**Adjustment of the Fermi velocity of NbNiSi (half-Heusler) through the pressure**

The pressure at which the Fermi velocity of NbNiSi (half-Heusler) reaches 3.28 ×10⁵ m/s, within 0.01 ×10⁵ m/s, is determined from calculations with LDA in GPAW. Runs are possible at 0, 1.5, 3, 4.5 and 6 GPa only, and no other settings were considered.

Starting at 0 GPa, the calculation yields 3.23 ×10⁵ m/s. Since the value at the extreme setting used first was too low, the search was continued on the only remaining side, with 1.5 GPa. A value of 3.26 ×10⁵ m/s was obtained. The last two runs define a straight line that meets the target near 2.5 GPa. The closest setting that can be used is 3 GPa, which gives 3.28 ×10⁵ m/s. The target value, 3.28 ×10⁵ m/s, is thus reached within the tolerance, and the search was stopped.